At which pressure does the mean nearest-neighbour distance of Ge2CO6 (C222) come to 1.538 Å, within 0.001 Å? Calculations with PET-OMat-S+D3(BJ) in UPET 0.3.1 answer this. The data set covers 0, 2.5, 5 and 7.5 GPa and no intermediate settings.

Starting at 0 GPa gives a value of 1.549 Å.

It is known that pressure usually brings the atoms closer together. With the current value too high, the next setting is 2.5 GPa, and it gives 1.543 Å.

The last two runs, joined by a straight line, point to about 4.6 GPa. The nearest setting available is 5 GPa, and it gives 1.537 Å.

This is within the tolerance, so the search ends here.

All runs from the description above are collected here in the order of execution.

| pressure (GPa) | mean nearest-neighbour distance (Å) |
|---|---|
| 0 | 1.549 |
| 2.5 | 1.543 |
| 5 | 1.537 |